Which of 16 crystals that contain indium has an elastic constant C11 of 39 GPa, to within 7 GPa? The elastic constant C11 is calculated for one candidate after another with PBEsol in the unnamed plane-wave code. Each candidate's formation energy, taken from earlier calculations, appears in the following table.

```
candidate	structure	formation energy (eV/atom)
Al3InBAs5	R3m	-0.14
InCuSe2	P-4m2	-0.40
In2CuSbSe2	I-4m2	-0.24
ScInCdO4	R3m	-2.11
Al5InAsN5	P3m1	-0.88
In6Ni	P4/mmm	-0.01
InAg2Sn	P4/mmm	0.03
Al2In3P5	R3m	-0.33
AlGaIn2S6	R3	-0.70
ScInO3	R32	-2.59
RbIn	Fd-3m	-0.02
GaInSb2	R-3m	0.02
InCd	Fd-3m	0.07
In4CdSb4S	R3m	-0.15
In2CuAg	P-3m1	0.03
PaInRu2	Heusler	-0.33
```

Guiding the choice is a rule from earlier results for crystals that contain indium: as formation energy rises, elastic constant C11 mostly falls.

1. For the first candidate, Al3InBAs5, the elastic constant C11 comes out at 119 GPa.
2. Since the result is too high, InAg2Sn is chosen next for its higher formation energy of 0.03 eV/atom, and it gives 98 GPa.
3. Too high. Next is InCd, whose formation energy of 0.07 eV/atom is higher, with a result of 41 GPa.

With this result the crystal that was looked for has been found.